At which biaxial strain in the (110) plane does the strain normal to the plane of HfSiO4 (I4_1/amd) reach 1.25 % within 0.20 %? Determined by calculations with r2SCAN0 in the unnamed plane-wave code. The available settings are limited to -2, -1, +1 and +2 %.

At +2 %: −2.30 %. The result is too low, and a crystal that is stretched in a plane usually gets thinner across it. The search therefore continues with +1 %, giving −1.15 %.

A straight line through the last two results points to about −1.1 %. The nearest setting, −1 %, gives 1.17 %. The search is complete after three runs, as this result lies within tolerance.